Question: what biaxial strain in the (001) plane gives AlInAg2Te4 (I-4) a minimum direct gap of 0.636 eV, within 0.004 eV? The runs below use AM05 as implemented in SIESTA 5.4.2. I used structures that had already been relaxed with r2SCAN. I can run calculations only at the following settings: -1.6, -0.8, 0, +0.8 and +1.6 %.

My first run is at 0 %. It gives 0.676 eV. This is too high. A single run does not tell me the direction, so I add a run at +1.6 % and get 0.638 eV. That is within the tolerance, so the search ends here.